This search looks for the biaxial strain in the (100) plane that brings the density of In2B2AsP3 (Pmm2) to 4.763 g/cm³ within 0.008 g/cm³, using VASP 6.6.1 with PBEsol. Calculations are possible at -1.5, -0.75, 0, +0.75 and +1.5 %, and at no other settings.

To begin, we calculate at -0.75 %. The result is 4.847 g/cm³. Running 0 % next gives 4.802 g/cm³. This setting was chosen because the value was too high and stretching a crystal usually lowers its density.

A linear estimate from the last two runs suggests +0.65 %. The nearest setting on offer is +0.75 %, and it gives 4.765 g/cm³. This meets the target within the tolerance. The search took three runs in total.